This entry records a search over strain along [100] under uniaxial stress for FeNi (Fmmm). The target is a volume per atom of 11.324 Å³, within 0.007 Å³, and each run is a SevenNet-0 calculation in SevenNet 0.13.0. The available runs cover -2, -1, 0, +1 and +2 % and nothing in between.

I start at 0 % and get 11.259 Å³. At this point the value was too low, and it is known that stretching a crystal usually gives it more volume. Following that, I tried +1 %, which gave 11.295 Å³. A linear estimate gives about +1.8 %. The nearest available setting is +2 %, and there the value is 11.327 Å³. This result meets the target within the tolerance, and three runs were enough.